Solution: choosing one of the sheets that contain tin by its minimum direct gap

I want to find, among 9 sheets that contain tin, one with a minimum direct gap of 1.903 eV within 0.050 eV. Each candidate is calculated separately with r2SCAN+D3(BJ) in VASP. The table below shows the mean nearest-neighbour distance for every candidate, taken from earlier calculations.

```
candidate             form  mean nearest-neighbour distance (Å)
SnPbI6        single layer                                2.933
Sn2TeSe2S     single layer                                2.681
HfSn2S6           2 layers                                2.551
GeSn3Se8          2 layers                                2.647
Hf2Sn2Se5S3   single layer                                2.606
HfSn3S8       single layer                                2.556
HgSnSe2       single layer                                2.677
ZnSn5O6           2 layers                                2.124
ZrTi2Sn2Se10  single layer                                2.610
```

Among sheets that contain tin, a larger mean nearest-neighbour distance has mostly gone with a smaller minimum direct gap in earlier results, and this guides my choice.

1. I begin with Sn2TeSe2S and get a minimum direct gap of 0.360 eV.
2. Too low. I move to a smaller mean nearest-neighbour distance and choose ZnSn5O6 (2.124 Å), which gives 1.876 eV.

This is the crystal I was looking for, found after two runs.